For WSi2 (I4/mmm), the pressure is varied until the mean nearest-neighbour distance comes within 0.0007 Å of 2.5755 Å, with each setting calculated in the unnamed code at the r2SCAN level. No setting other than 0, 2, 4 and 6 GPa can be used in a run.

A first calculation at 2 GPa yields 2.5846 Å. Because pressure usually brings the atoms closer together and the current value is too high, 6 GPa is chosen for the next run. It yields 2.5754 Å. This is within the tolerance around the target of 2.5755 Å, and the search is ended after two runs. If the results are interpolated, a value of exactly 2.5755 Å corresponds to a setting of about 5.96 GPa.